This section seeks, among 12 crystals of space group Amm2, one whose effective electron mass is 0.281 mₑ within 0.030 mₑ. Each candidate is calculated in turn with r2SCAN in VASP. For each candidate, the minimum direct gap is already known from earlier calculations and is given in the following table.

```
candidate      minimum direct gap (eV)
HfCd2Cu4SnS8                     0.727
Sr2HfTiO6                        3.329
BaTi2SnO6                        2.249
Sc2Al3InN6                       2.194
ScTaGe2O6                        3.544
Ga3AlN4                          2.656
ZnSnO3                           0.898
SrCa2Ti3O9                       2.720
Ba3CdO4                          0.581
Na3Ta2NbB2O12                    2.837
Ca8Bi3SbO2                       1.506
Ba3SrSn2O8                       3.442
```

The choice of the next candidate draws on earlier results for crystals of space group Amm2: there, a larger minimum direct gap mostly accompanies a larger effective electron mass.

For Ba3SrSn2O8, the first candidate, the effective electron mass comes out as 0.389 mₑ. Too high a result points to a smaller minimum direct gap, and Sr2HfTiO6, at 3.329 eV, is calculated next, yielding 1.907 mₑ. Against the rule of thumb, Sr2HfTiO6 lands further from the target, which shows that minimum direct gap alone does not decide the outcome. The search goes on. To bring the value down, the next candidate is Ba3CdO4, whose minimum direct gap is smaller at 0.581 eV. The result is 0.284 mₑ. The tolerance is satisfied, which identifies this crystal as the one the search was looking for.